The question is which share of Al replaced by Ga gives LiAlS2 (P-4m2) a lattice parameter b of 5.5163 Å, within 0.0008 Å. Runs at several settings with PBE+D3(BJ) in the unnamed plane-wave code answer it. For reference, the available settings are 0, 33.3, 66.7 and 100 %, and no others.

Starting at 100 %, the calculation gives 5.5070 Å. Since the first run already used the outermost setting and fell short, only one side of the range is left to try. With 66.7 %, the value comes out at 5.5110 Å.

From the last two runs, a linear estimate gives roughly 23 %. The next run is at 33.3 %, the nearest available setting, with a result of 5.5163 Å. That is close enough to the target of 5.5163 Å, and the search stops here.

For reference, the runs above are collected below in the order they were made.

| share replaced (%) | b (Å) |
|---|---|
| 100 | 5.5070 |
| 66.7 | 5.5110 |
| 33.3 | 5.5163 |